**Tuning the lattice parameter a of Li2NbOsS6 (R-3) by pressure**

The target is a lattice parameter a of 5.94 Å for Li2NbOsS6 (R-3), with a tolerance of 0.01 Å. The setting varied is pressure, and each point is calculated with PBEsol in GPAW 26.7.0. No settings other than 0, 2, 4, 6 and 8 GPa can be run.

Starting from 0 GPa gives 6.12 Å. Because pressure usually shortens the lattice parameters, a value that is too high points to 2 GPa as the next setting. That run gives 6.06 Å. A straight line through the last two results puts the target near 6.0 GPa. We run the nearest available setting, 6 GPa, and get 5.94 Å. This is within the tolerance, so the search ends after three runs.